## Finding a crystal with a chosen mean nearest-neighbour distance among crystals of four elements

The task is to pick from 11 crystals of four elements the one whose mean nearest-neighbour distance comes within 0.0300 Å of 2.1327 Å. Calculations with r2SCAN in the unnamed plane-wave code are run for one candidate at a time. Before any calculation, the mean atomic mass of all candidates is known. It is listed below.

```
candidate	structure	mean atomic mass (u)
Li2CdSiTe4	I-4	83
In3AsPN	P3m1	77
TiTaNbN3	I4mm	61
Sr2NiTeO6	Immm	46
Mg2BeCd2Te5	R3m	92
NiIr2RuSi8	Pmmm	64
Ti3CrAlN5	Cm	29
TiAlMoC	P-3m1	46
Hf2GeSnO8	Immm	56
MgCdSeS	Pmm2	62
Zn2GaPN4	I-4	36
```

For crystals of four elements, earlier results indicate that mean atomic mass and mean nearest-neighbour distance mostly rise together: those with a higher mean atomic mass tend to have a larger mean nearest-neighbour distance. We let this steer the search.

For Ti3CrAlN5, our first candidate, the result is 2.0397 Å. We are below the target and therefore move to a higher mean atomic mass. For Zn2GaPN4, at 36 u, we find 1.7862 Å. Contrary to our rule of thumb, Zn2GaPN4 takes us further from the target. Clearly the mean atomic mass does not decide everything, and the search goes on. We are below the target and therefore move to a higher mean atomic mass. For TiTaNbN3, at 61 u, we find 2.1343 Å. We have therefore found the crystal we were looking for, after three runs in total.